Our task is to find, among 10 crystals that contain gallium, a crystal with a band gap of 1.733 eV, within 0.200 eV. Each candidate gets its own LDA calculation in FLEUR. We take the crystal structures as relaxed beforehand with PBEsol, and compute everything here on top of them.

We start with what we have, the mean atomic mass of every candidate:

| candidate | structure | mean atomic mass (u) |
|---|---|---|
| LuGa2InO6 | P-3m1 | 53 |
| AlGaO3 | R-3 | 29 |
| Sr2TaGaO6 | I4/m | 52 |
| AlGaW4C2 | P-6m2 | 107 |
| ScAlGa2N4 | P-42m | 33 |
| Al2GaInN4 | P-42m | 37 |
| AlGa2SbP2 | P3m1 | 58 |
| Mn3Ga2Co6Si | P-3m1 | 57 |
| GaP | wurtzite | 50 |
| Ta2GaMo | Heusler | 132 |

Earlier results for crystals that contain gallium show that those with a higher mean atomic mass mostly have a smaller band gap. We use that to pick which candidate to try.

The first candidate is Sr2TaGaO6, which gives 4.078 eV.

That lands too high. We choose AlGaW4C2, which has a higher mean atomic mass of 107 u, and get 0.000 eV.

Too low. We move to a lower mean atomic mass and take AlGa2SbP2, whose mean atomic mass is 58 u. It gives 0.000 eV.

That lands too low. We choose LuGa2InO6, which has a lower mean atomic mass of 53 u, and get 1.679 eV.

That is the one we want, so we stop the search after four runs.